At which biaxial strain in the (0001) plane does the maximum zone-centre phonon frequency without LO shift of SiSnC2 (R3m) reach 800.6 cm⁻¹, within 0.9 cm⁻¹? This is answered with PBEsol calculations in VASP 6.6.1. Possible runs are restricted to the settings 0, +0.8, +1.6 and +2.4 %.

Starting at 0 %, the value comes out as 806.3 cm⁻¹. Next run: +0.8 %, which gives 800.0 cm⁻¹. It was chosen because the first run used a setting at one end of the range and gave too high a value, so all remaining candidates lie on one side. With this, the target 800.6 cm⁻¹ is met within the tolerance. The search is complete.